# Finding the share of Na replaced by Li at which NaBr (rock salt) reaches a given lattice parameter a

At what share of Na replaced by Li does the lattice parameter a of NaBr (rock salt) reach 5.9385 Å, within 0.0300 Å? To be settled by PBEsol calculations in VASP 6.6.1. Calculations are limited to the settings 0, 25, 50, 75 and 100 %.

At 50 % the result is 5.7058 Å.
Too low so far, and one run does not show which way to move. Second run at 100 %: 5.4101 Å.
Drawing a straight line through the last two points puts the target near 11 %. The closest setting on offer is 0 %. Result: 5.9307 Å.
That meets the target of 5.9385 Å within tolerance. No further runs needed.

For reference, the full list of runs, in the sequence they were done:

| share replaced (%) | a (Å) |
|---|---|
| 50 | 5.7058 |
| 100 | 5.4101 |
| 0 | 5.9307 |